Dependence of the net spin moment per atom of Co (fcc) on share of Co replaced by Pt

The share of Co replaced by Pt at which Co (fcc) has a net spin moment per atom of 1.0 μB (tolerance 0.1 μB) is determined from a series of r2SCAN calculations with VASP. Calculations are available only at 0, 12.5, 50 and 87.5 %.

Starting at 50 %, the value obtained is 1.2 μB.

Too high, and with a single point the direction is undetermined. A second run at 87.5 % yields 0.6 μB.

The target 1.0 μB lies between the results for 50 % and 87.5 %, which are adjacent settings. Neither is within the tolerance. Of the two, 50 % is closer (1.2 μB). A straight line between them gives about 62 % for the target.